The question is simple: for which biaxial strain in the (100) plane does the volume per atom of Ta2WCN2 (Amm2) come to 10.814 Å³, within a margin of 0.020 Å³? Calculations with PBEsol in the unnamed plane-wave code supply the answer. The calculations can only be run at a fixed set of settings, however: 0, +0.8, +1.6 and +2.4 %.

The opening run is made at 0 % and returns 10.542 Å³. At this point the value is too low. It is well established that stretching a crystal usually gives it more volume, so +1.6 % is the sensible next step. It gives 10.822 Å³. That is within the tolerance, so the search stops here. If we interpolate between the runs, the setting for exactly 10.814 Å³ is about +1.554 %.